## Finding the right elastic constant C44 among crystals of space group F-43m

To find which of 13 crystals of space group F-43m has an elastic constant C44 of 27.59 GPa within 3.00 GPa, we run PET-OMat-S calculations in UPET, one candidate at a time. Earlier calculations give the volume per atom of each candidate, as listed below.

<table>
<tr><th>candidate</th><th>volume per atom (Å³)</th></tr>
<tr><td>LiMgAuPd</td><td>16.3</td></tr>
<tr><td>MoTeS</td><td>22.7</td></tr>
<tr><td>MnAgPtGe</td><td>16.1</td></tr>
<tr><td>NaInPtPb</td><td>21.4</td></tr>
<tr><td>Cr4CdCoO8</td><td>11.5</td></tr>
<tr><td>InNiCuAg</td><td>15.4</td></tr>
<tr><td>MnCoRhGe</td><td>13.0</td></tr>
<tr><td>Ta4FeS8</td><td>19.4</td></tr>
<tr><td>ScAlCdAu</td><td>19.1</td></tr>
<tr><td>LuNbMo4</td><td>18.2</td></tr>
<tr><td>SiGeO4</td><td>19.2</td></tr>
<tr><td>MnCoNi2</td><td>11.4</td></tr>
<tr><td>LiLu4InS8</td><td>24.0</td></tr>
</table>

For crystals of space group F-43m, a larger volume per atom has mostly gone along with a lower elastic constant C44 in earlier results. That trend guides which candidate to try. We begin with MnCoNi2, whose elastic constant C44 comes out as 127.53 GPa. That is too high, so we turn to a crystal with a larger volume per atom: LiLu4InS8, whose volume per atom is 24.0 Å³. It gives 28.71 GPa. That makes it the crystal the search was after, and it ends after two runs.